Selecting among crystals of space group Amm2 that contain oxygen by minimum direct gap

This section follows a search through 15 crystals of space group Amm2 that contain oxygen for a minimum direct gap of 4.1 eV, with a tolerance of 0.1 eV, where each candidate was calculated in turn with PBE in CP2K 2026.2. Known from earlier work, the formation energy of each candidate appears in the table below.

| candidate | formation energy (eV/atom) |
|---|---|
| ZrHf2SiO8 | −3.11 |
| ZrHf2SnO8 | −2.97 |
| VGe2SbO6 | −1.43 |
| ZrHf2GeO8 | −2.92 |
| ZrGeO3 | −2.32 |
| NaLaTi2O6 | −3.03 |
| NaZr2BiO6 | −2.52 |
| BaSrHf2O6 | −3.43 |
| HfSnPb2O6 | −1.94 |
| KSn2BiO6 | −1.29 |
| Ca2ZrTiO6 | −3.13 |
| BaSiO3 | −2.63 |
| Sr2ZrTiO6 | −3.20 |
| SrCaZr2O6 | −3.22 |
| Zr3GeO8 | −2.83 |

For crystals of space group Amm2 that contain oxygen, previous results indicate that the minimum direct gap is mostly smaller when the formation energy is higher, and the search made use of this.

Starting with BaSiO3, the calculation yields 3.2 eV. As the result falls short of the target, SrCaZr2O6, with a lower formation energy of −3.22 eV/atom, is calculated next and gives 3.9 eV. A linear estimate based on the last two results suggests a formation energy of about −3.39 eV/atom. The nearest remaining candidate is BaSrHf2O6, at −3.43 eV/atom, with a result of 4.0 eV. This crystal meets the target within the tolerance and ends the search.